The goal is a crystal with a band gap of 4.1 eV, within 0.2 eV, from a pool of 10 crystals of two elements. Calculations with r2SCAN+rVV10, run in VASP 6.6.1, check the candidates one by one. The structures themselves come from an earlier relaxation with LDA.

What is known in advance is the mean atomic mass of each candidate, given in the following table.

| candidate | structure | mean atomic mass (u) |
|---|---|---|
| TiO2 | I4/mmm | 27 |
| Ti2Ag | I4/mmm | 68 |
| Ta2O5 | Cmmm | 63 |
| CdTe | zinc blende | 120 |
| WB | I4_1/amd | 97 |
| K2Se3 | Cmc2_1 | 63 |
| MgO | P4_2/mnm | 20 |
| TaW5 | P2/m | 183 |
| PdPt | R-3m | 151 |
| MgO | zinc blende | 20 |

The search is guided by earlier results for crystals of two elements, in which a higher mean atomic mass usually came with a smaller band gap.

First up is Ti2Ag, which gives 0.0 eV. The result lies below the target. We move to a crystal with a lower mean atomic mass, MgO (P4_2/mnm) (20 u), and get 4.2 eV. This crystal meets the target, and the search stops here.